At what biaxial strain in the (010) plane does the density of ZrTiPb2O6 (Pmm2) come to 7.65 g/cm³? A result within 0.02 g/cm³ is accepted, and each run is made with PBE in VASP. Calculations can be carried out at the following settings only: -2.4, -1.2, 0, +1.2 and +2.4 %.

First, the calculation is carried out at 0 %. The result is 7.52 g/cm³. The next setting is fixed by the observation that stretching a crystal usually lowers its density. As the present value is too low, the run is made at -1.2 %. It gives 7.64 g/cm³. The result agrees with the target within the tolerance, so the search is stopped after two runs.